Tuning the density of TaSiC2 (P3m1) by biaxial strain in the (0001) plane

This section finds, by PBE calculations in VASP 6.6.1, the biaxial strain in the (0001) plane at which the density of TaSiC2 (P3m1) comes within 0.02 g/cm³ of 7.61 g/cm³. Calculations are available only at 0, +1.5, +3 and +4.5 %.

The search begins at 0 % with a result of 7.77 g/cm³.
The result is too high. The next setting, +1.5 %, was taken on the side indicated by the fact that stretching a crystal usually lowers its density. It gave 7.61 g/cm³.
This is within the tolerance of the target, and the search ends.